For CaN2 (I4/mmm), the share of N replaced by C giving a lattice parameter c of 5.942 Å within 0.005 Å is sought through PET-OMat-S calculations in UPET. The accessible settings are limited to 0, 6.25, 10 and 25 %.

We start at 6.25 % and obtain 5.959 Å.

Above target after one run, the search continues at 0 %, with a result of 5.932 Å.

No setting meets the tolerance. The target of 5.942 Å lies between the results for the neighbouring settings 0 % and 6.25 %, yet neither is close enough. The closest is 0 %, with 5.932 Å. A straight line between the two results reaches the target at about 2.3 %.